The task is to find, among 8 sheets that contain hafnium, a crystal whose ionisation energy is 6.2 eV, with a tolerance of 0.1 eV. Each candidate is calculated in turn using optB86b-vdW in VASP 6.6.1. Before these calculations, the structures were relaxed with PBE+D3(BJ). For each candidate, the band gap is already known from previous calculations. These values are collected below.

```
candidate,form,band gap (eV)
Zr2HfS6,single layer,1.103
HfSe2,"turned 180°, Se over Hf",0.511
Hf2TiS6,2 layers,0.486
ZrHfSe2S2,single layer,0.446
ZrHfS4,2 layers,1.023
HfS2,single layer,1.196
HfS3,2 layers,1.024
ZrHf2S6,2 layers,1.061
```

The choice is guided by earlier results for sheets that contain hafnium, in which those with a larger band gap mostly have a higher ionisation energy as well.

1. For the first candidate, Zr2HfS6, the ionisation energy comes out at 6.5 eV.
2. The result is above the target. We therefore move to a smaller band gap and take HfSe2 (0.511 eV), which gives 6.2 eV.

The result fits the target, so this is the crystal in question. In all, two runs were made.